I look for the pressure at which the volume per atom of In2GeS4 (I-4m2) comes to 19.87 Å³, within 0.10 Å³, using PBEsol in GPAW 26.7.0. The available settings are 0, 2, 4 and 8 GPa, and I have no runs between them.

I start at 0 GPa, which gives 20.94 Å³. The last result was too high. Since pressure lowers the volume per atom, the target lies toward 4 GPa, and that run gave 19.83 Å³. This falls within the tolerance, so I ended the search. Between the runs, interpolation gives about 3.86 GPa for exactly 19.87 Å³.